**Adjusting strain along [001] under uniaxial stress to obtain a given volume per atom for SrSe (rock salt)**

At which strain along [001] under uniaxial stress does the volume per atom of SrSe (rock salt) come to 30.193 Å³, within 0.030 Å³? I settle this with optB86b-vdW calculations in VASP 6.6.1. My calculations are restricted to the settings -0.75, 0, +0.75 and +1.5 %, so I cannot evaluate any value in between.

Run 1 is at 0 %. It gives 30.366 Å³. The result so far is too high. Since stretching a crystal usually gives it more volume, I move to -0.75 %, which gives 30.190 Å³.

This is close enough to 30.193 Å³, so no further run is needed. An interpolation between the runs puts exactly 30.193 Å³ at roughly -0.737 %.